This brief seeks the strain along [110] under uniaxial stress that brings the volume per atom of GaCuSe2 (I-42d) to 22.791 Å³ within 0.009 Å³, using MACE-MPA-0 in MACE. Runs can be performed only at -1, -0.5, 0, +0.5 and +1 %.

First run: 22.701 Å³ at 0 %.

So far the value is too low. It is known that stretching a crystal usually gives it more volume. Accordingly, +0.5 % is tried next and gives 22.745 Å³.

From the last two runs, a linear estimate places the target at roughly +1.02 %. The run at +1 %, the nearest setting, yields 22.787 Å³.

That is close enough to 22.791 Å³, and the search finishes here.